# Al3GaB2P6 (Cm): estimated Vickers hardness as controlled by share of P replaced by As

Target: an estimated Vickers hardness of 7.46 GPa ± 0.04 GPa for Al3GaB2P6 (Cm). The setting varied is share of P replaced by As, and each run is a PET-OMat-S calculation in UPET. The available settings are limited to 16.7, 66.7, 83.3 and 100 %.

The search begins at 16.7 %, which yields 8.83 GPa. The first run used a setting at one end of the available range, and its value was too high. Only settings on one side therefore remain, and the next is 66.7 %, which gives 7.61 GPa. Still short of the target, though heading the right way. Continuing to 83.3 % gives 7.55 GPa. The change was in the right sense but insufficient, so 100 % is tried, with a result of 7.45 GPa. This meets the target within the tolerance, and the search finished after four runs. Between the runs, an interpolated estimate for exactly 7.46 GPa is 98.3 %.